Among 10 crystals of space group Pnma, a crystal with a minimum direct gap of 0.982 eV, within 0.100 eV, is sought. Candidates are calculated one after the other with r2SCAN+rVV10 in the unnamed plane-wave code.

The mean nearest-neighbour distance of each candidate, as known from earlier calculations, is listed in the following table.

```
candidate  mean nearest-neighbour distance (Å)
Sc2Se3                                   2.743
SnO                                      2.113
CuSbS2                                   2.322
SnSeO4                                   1.744
SnSO4                                    1.605
CS2                                      1.553
SnTeO4                                   1.883
GeSe                                     2.556
HfO2                                     2.134
Sr3SiO                                   2.671
```

For crystals of space group Pnma, it is known from earlier results that a larger mean nearest-neighbour distance mostly goes with a smaller minimum direct gap. Candidates are chosen with this in mind. A first calculation was made for CS2, giving 3.229 eV. Since the result was too high, HfO2 was chosen next for its larger mean nearest-neighbour distance of 2.134 Å. A value of 3.925 eV was obtained. Contrary to the rule of thumb, HfO2 gave a value further from the target, which shows that the mean nearest-neighbour distance does not decide the matter alone. The search was then continued. Since the result was too high, Sr3SiO was chosen next for its larger mean nearest-neighbour distance of 2.671 Å. A value of 0.504 eV was obtained. The linear estimate based on the last two results is a mean nearest-neighbour distance of about 2.596 Å. Since GeSe, with 2.556 Å, comes nearest among the remaining candidates, it was chosen, and 1.021 eV was found. The result matches the target, 0.982 eV, and this crystal is accepted. The search is completed after four runs.